**Adjusting pressure to reach a set lattice parameter a for WS3 (P6/mmm)**

For WS3 (P6/mmm), the pressure that gives a lattice parameter a of 8.91 Å, within 0.01 Å, is sought here with SevenNet-0 in SevenNet. The accessible settings are limited to 0, 1, 2, 3 and 4 GPa, and no intermediate values can be run.

Starting at 4 GPa, the result is 8.75 Å. So far the result is too low, and pressure usually shortens the lattice parameters. This points to 3 GPa as the next setting, which yields 8.81 Å. A straight line through the last two runs reaches the target at about 1.3 GPa. The nearest available setting is 1 GPa, which gives 8.91 Å. That result lies within the tolerance, so the search stops here after three runs.